The task is to find, among 13 crystals of space group P-6m2, a crystal with a longitudinal speed of sound of 4.38 km/s, to within 0.10 km/s, calculating one candidate at a time with PBE in GPAW.

Earlier calculations provide the volume per atom for all of the candidates, collected in this table:

| candidate | volume per atom (Å³) |
|---|---|
| Ba2AgAuBi2 | 34.1 |
| Mg2TeSe | 23.8 |
| TiWSi2 | 15.0 |
| SiC | 11.1 |
| TaNbP2 | 16.0 |
| BaScGeH | 23.1 |
| BaAlGa | 30.5 |
| Na3BrCl2 | 24.7 |
| Ti2PBr | 17.1 |
| Y2Se2S | 29.9 |
| Ni2SbAs | 16.1 |
| Cs3IBr2 | 53.6 |
| SiGe | 22.1 |

Among earlier results for crystals of space group P-6m2, those with a larger volume per atom mostly have a lower longitudinal speed of sound, so that is what guides the choice here.

The first calculation is for SiC, and the result is 11.59 km/s. The result is too high, so a crystal with a larger volume per atom comes next: Ba2AgAuBi2, with a volume per atom of 34.1 Å³. It gives 2.84 km/s. A straight line through the last two results puts the target at a volume per atom of about 30.1 Å³. Among the candidates left, Y2Se2S comes nearest with 29.9 Å³, and it gives 4.34 km/s. That settles it: this crystal is the one we were looking for.